## Which strain along [11-20] under uniaxial stress gives WS2 (P6_3/mmc) the wanted volume per atom

The target is a volume per atom of 17.80 Å³ for WS2 (P6_3/mmc), with a tolerance of 0.01 Å³. The setting varied is strain along [11-20] under uniaxial stress. Each run is an r2SCAN+D3(BJ) calculation in the unnamed plane-wave code. The settings that can be computed are -2.25, -1.5, -0.75 and 0 %.

The first calculation is done at 0 %. It gives 17.97 Å³. The value so far is too high. It is known that stretching a crystal usually gives it more volume. The next setting is therefore -0.75 %. It gives 17.88 Å³. A straight line through the last two runs reaches the target at about -1.42 %. The nearest available setting is -1.5 %. It gives 17.80 Å³. The result meets the target within the tolerance. No further runs are needed.

Runs, in the order performed:

```
strain (%)  volume per atom (Å³)
0                          17.97
-0.75                      17.88
-1.5                       17.80
```